This search looks for the thickness of a film with (001) faces that brings the mean nearest-neighbour distance of HfN (rock salt) to 2.2198 Å, to within 0.0040 Å, using SevenNet-l3i5 in SevenNet. Runs are available at 4.5, 9.1, 13.6 and 18.2 Å and at no other settings.

A first calculation at 4.5 Å yields 2.1294 Å. Since the opening run was already at an extreme setting and fell short, the search could only move in one direction from there. It turned next to 9.1 Å, which yields 2.1892 Å.

Heading the right way but not yet far enough, the search pushes on to 13.6 Å, where the result is 2.2089 Å. The direction was right and the distance too short. Going on to 18.2 Å gives 2.2199 Å. This result is close enough to the target of 2.2198 Å, and the search stops.